We ask which of 11 crystals that contain zinc has a formation energy of -1.5771 eV/atom, within 0.0500 eV/atom. We compute the formation energy for one candidate at a time with r2SCAN in VASP 6.6.1. The table gives the mean nearest-neighbour distance of the candidates, taken from earlier calculations.

```
candidate	structure	mean nearest-neighbour distance (Å)
Zn5CdO6	P3m1	1.9862
Mg2Zn2Se3S	Pm	2.4266
ZnSe	P6_3mc	2.4534
Zn3CdTe4	P-43m	2.6794
NaZn3Al	P6/mmm	2.6411
Zn2CdHgTe4	Cm	2.6977
Zn3Pb3TeS5	P3m1	2.4997
Zn3CdO4	P-4m2	2.0074
SrZn2Sb2	P-3m1	2.8355
MgZn2Cd3O6	P31m	2.0202
ZnSnAs2	I-42d	2.5052
```

Previous results on crystals that contain zinc indicate that the formation energy is mostly higher where the mean nearest-neighbour distance is larger. The search relies on this trend.

NaZn3Al is calculated first. The result is 0.0371 eV/atom.

This exceeds the target. The next candidate has a smaller mean nearest-neighbour distance. We choose Zn5CdO6, with 1.9862 Å, which yields -1.5539 eV/atom.

It matches -1.5771 eV/atom within the tolerance. The search ends after two runs.